To find the share of N replaced by O giving TaWN2 (Pmm2) a lattice parameter b of 2.8936 Å (tolerance 0.0010 Å), a series of r2SCAN calculations was run in VASP 6.6.1. Only the settings 0, 6.25, 12.5 and 25 % can be run.

At 6.25 %, the calculated value is 2.9018 Å. Too high. With a single point the direction is undetermined, so 12.5 % is tried next and gives 2.8937 Å. The deviation from the target is within the tolerance, which ends the search.